# A search among crystals of space group P3m1 that contain nitrogen for a chosen density

Which of 10 crystals of space group P3m1 that contain nitrogen has a density of 12.34 g/cm³, within 0.30 g/cm³? To find out, the density is calculated with PW91 in VASP for one candidate at a time. The mean atomic mass of each candidate is already known and is listed in the table below.

```
candidate  mean atomic mass (u)
TiMoCN                     42.5
HfMoCN                     75.1
NbCrW3N5                   76.6
Ga2InAsN2                  59.5
HfTiVN3                    53.2
TiMoN2                     43.0
HfTiMoN3                   60.7
ZnGeN2                     41.5
TiNbW3N5                   76.2
NbAlW3N5                   74.1
```

To guide the choice, we rely on earlier results for crystals of space group P3m1 that contain nitrogen: in these, a higher mean atomic mass is mostly found together with a higher density.

1. The search opens with HfMoCN, which gives 11.06 g/cm³.
2. Since the value is too low, we choose NbCrW3N5, which has a higher mean atomic mass of 76.6 u. The calculation yields 12.55 g/cm³.

Since the result falls within the tolerance, the search ends with this crystal.